Which biaxial strain in the (0001) plane gives NaBiS2 (R-3m) the wanted band gap

To find the biaxial strain in the (0001) plane at which the band gap of NaBiS2 (R-3m) is 1.424 eV, within 0.010 eV, I ran a series of calculations with PBE in VASP. I should add that I can only run the calculations at 0, +0.75, +1.5 and +2.25 % and at nothing in between.

To begin with I tried 0 %, which gave 1.455 eV. Since the starting run sat at the extreme end of the range and its result was already too high, the search could only move the other way. I tried +0.75 % next and got 1.396 eV. No setting reached the target in the end. 0 % and +0.75 % are neighbours among the available settings, and 1.424 eV lies between their results, yet neither result falls within the tolerance. The closer of the two is +0.75 %, with 1.396 eV, and a straight line between them reaches the target at about +0.39 %.